The task is to find the strain along [001] under uniaxial stress at which the mean nearest-neighbour distance of Nb2AsP (Cm) reaches 2.551 Å, within 0.001 Å, using PBEsol calculations in VASP 6.6.1. The available settings were limited to -1.5, 0, +1.5 and +3 %.

At 0 %, the first run yields 2.542 Å. With the value too low, the choice of the next setting follows from the fact that stretching a crystal usually moves its atoms apart. It is +1.5 %, with a result of 2.547 Å.

From a linear estimate through the last two runs, the target lies near +2.7 %, so the next run is at +3 %, the closest setting available. It gives 2.551 Å. This is within the tolerance, and the search ends after three runs.

In the table below, the runs described so far are listed in the order in which they were carried out.

```
strain (%)  mean nearest-neighbour distance (Å)
0                                         2.542
1.5                                       2.547
3                                         2.551
```